**Search over biaxial strain in the (0001) plane for a set minimum direct gap of BeCdSeS (P3m1)**

Target: a minimum direct gap of 0.895 eV for BeCdSeS (P3m1), within 0.020 eV. To get there, the biaxial strain in the (0001) plane is changed and each run is calculated in FLEUR with revPBE. Before these calculations, all structures had been relaxed using PBEsol. The available settings are -2.25, -1.5, -0.75 and 0 %, and no others can be run.

At -1.5 % the result is 1.012 eV. Since the value is too high and the trend is unknown, a test run follows at 0 %: 1.206 eV. The last two runs, joined by a straight line, put the target near -2.40 %. Next is -2.25 %, the nearest available, with 0.897 eV. This meets the target of 0.895 eV. Search ends.